At which biaxial strain in the (001) plane does the density of RuO2 (rutile) come to 6.95 g/cm³, within 0.02 g/cm³? Calculations with PBEsol in Quantum ESPRESSO are used to answer this. The available settings were limited to -2.4, -1.2, 0, +1.2 and +2.4 %.

The first run, at 0 %, gives 7.16 g/cm³. It is known that stretching a crystal usually lowers its density. With the current value too high, this points to +1.2 %, and the result there is 7.05 g/cm³. The last two runs, joined by a straight line, point to about +2.3 %. The run is made at +2.4 %, the nearest available setting, with a result of 6.96 g/cm³. With this value inside the tolerance, the search stops after three runs.

The table that follows gives every run in the sequence in which it was carried out.

| strain (%) | density (g/cm³) |
|---|---|
| 0 | 7.16 |
| 1.2 | 7.05 |
| 2.4 | 6.96 |